### Screening crystals that contain indium for a desired band gap

Among 10 crystals that contain indium, one with a band gap of 1.038 eV within 0.070 eV is sought. Candidates are calculated one after the other with r2SCAN using VASP 6.6.1. The calculations were performed on crystal structures that had first been relaxed with PBEsol. For all candidates, the mean atomic mass is known in advance and is given below.

\begin{tabular}{lrr}
\hline
candidate & structure & mean atomic mass (u) \\
\hline
In4Te2SeS & Cm & 103.19 \\
Ga3In2As5 & R3m & 81.34 \\
Sc2Al2InN5 & R3m & 32.87 \\
BaSrIn2As2 & Pm & 100.74 \\
Li4InAu2Sn & R3m & 81.90 \\
In2Ni3Ag3 & Pm & 91.17 \\
Y3Sc2InN6 & Cm & 46.29 \\
K2InBiI6 & Fm-3m & 116.34 \\
La3InN & Pm-3m & 109.11 \\
Zn2Al2GaInO8 & C2/m & 35.52 \\
\hline
\end{tabular}

As earlier results for crystals that contain indium show, those with a higher mean atomic mass mostly have a smaller band gap, and this relationship informs the order in which candidates are examined.

The search begins with La3InN, for which the calculation gives 0.000 eV.

Since the result falls short of the target, the next candidate is chosen with a lower mean atomic mass. This is Ga3In2As5, with a mean atomic mass of 81.34 u, and its calculation yields 0.219 eV.

This value is too low, so a crystal with a lower mean atomic mass is considered next: Y3Sc2InN6, whose mean atomic mass is 46.29 u. It gives 1.053 eV.

As this value is within the tolerance of the target, the search is concluded, and this crystal is the one sought.